## Finding the biaxial strain in the (001) plane at which Ag2Se (antifluorite) reaches a target in-plane stress

In this protocol the biaxial strain in the (001) plane is varied until the in-plane stress of Ag2Se (antifluorite), calculated with r2SCAN in the unnamed code, matches 0.43 GPa within 0.03 GPa. Within the present set of calculations, the setting can take only the values -2.4, -1.2, +1.2 and +2.4 %, and values in between are not accessible.

We begin at −1.2 %, where the calculation yields −0.08 GPa.
As the current result is too low and more stretching needs more tensile stress, the search continues on the side this indicates, with +2.4 %. That run gives 0.42 GPa.
With this value inside the tolerance, the search is complete after two runs.